This part looks for the pressure that gives BaO (rock salt) a Young's modulus of 112.5 GPa, within 0.7 GPa. All runs use PBEsol in Quantum ESPRESSO. The settings we can compute are limited to 0, 1.5, 3 and 6 GPa.

The first run, at 0 GPa, gives 99.2 GPa. A first run at the outermost setting gave a value that was too low. The only way to go from there is toward the other end, so we tried 3 GPa next and got 106.6 GPa. A linear estimate based on the last two runs gives about 5.4 GPa. The closest available choice is 6 GPa, which yields 112.2 GPa. The run at 6 GPa gives 112.2 GPa, which meets the target. The search took three runs.

Below is the full list of runs described so far, in the order in which they were made.

| pressure (GPa) | Young's modulus (GPa) |
|---|---|
| 0 | 99.2 |
| 3 | 106.6 |
| 6 | 112.2 |